## Control of volume per atom in FeNi3 (Cu3Au type) by share of Ni replaced by Pt

Using PBEsol in the unnamed plane-wave code, runs at several settings of the share of Ni replaced by Pt are made until the volume per atom of FeNi3 (Cu3Au type) lies within 0.200 Å³ of 13.701 Å³. The available settings are limited to 0, 33.3, 66.7, 83.3 and 100 %.

We start at 33.3 %, which gives 11.957 Å³. Being below the target, this result alone does not show which way to move. A run at 83.3 % gives 13.832 Å³. The result lies within the tolerance, so the search stops here. Exactly 13.701 Å³ would require about 79.8 %, as interpolation between the runs shows.